# Looking through films with (11-20) faces for a given electron affinity

Our task is to find, among 10 films with (11-20) faces, a crystal with an electron affinity of 2.52 eV, within 0.05 eV. Each candidate gets its own PBE calculation in VASP 6.6.1. Before these calculations, we relax the crystal structures with a different method, PBEsol. From earlier calculations we already have the band gap of each candidate, and we put them in a table.

<table>
<tr><th>candidate</th><th>crystal structure</th><th>film</th><th>band gap (eV)</th></tr>
<tr><td>CdPbTe2(11-20)</td><td>R-3m</td><td>4.4 Å</td><td>1.0</td></tr>
<tr><td>LiGaS2(11-20)</td><td>P3m1</td><td>15.2 Å</td><td>1.4</td></tr>
<tr><td>Tl2BrCl(11-20)</td><td>R-3m</td><td>9.1 Å</td><td>2.9</td></tr>
<tr><td>AlAgTe2(11-20)</td><td>P3m1</td><td>6.6 Å</td><td>0.5</td></tr>
<tr><td>Si3Ge2Sn(11-20)</td><td>P3m1</td><td>6.0 Å, H-capped</td><td>1.5</td></tr>
<tr><td>Al2GaP3(11-20)</td><td>P3m1</td><td>7.7 Å</td><td>1.3</td></tr>
<tr><td>GeTe(11-20)</td><td>R3m</td><td>12.5 Å</td><td>0.6</td></tr>
<tr><td>InCuSe2(11-20)</td><td>P3m1</td><td>6.1 Å</td><td>0.6</td></tr>
<tr><td>Zn2SeS(11-20)</td><td>R3m</td><td>5.8 Å</td><td>2.2</td></tr>
<tr><td>GaInSb2(11-20)</td><td>R3m</td><td>8.9 Å</td><td>0.6</td></tr>
</table>

Earlier results for films with (11-20) faces show that those with a larger band gap mostly have a smaller electron affinity. We use that to pick which candidate to try.

1. Our first calculation, for GaInSb2(11-20), gives an electron affinity of 3.89 eV.
2. Since we're above the target, we try Zn2SeS(11-20), with its larger band gap of 2.2 eV. It gives 3.60 eV.
3. Too high. We move to a larger band gap and take Tl2BrCl(11-20), whose band gap is 2.9 eV. It gives 2.52 eV.

That matches what we want, so this crystal is our answer.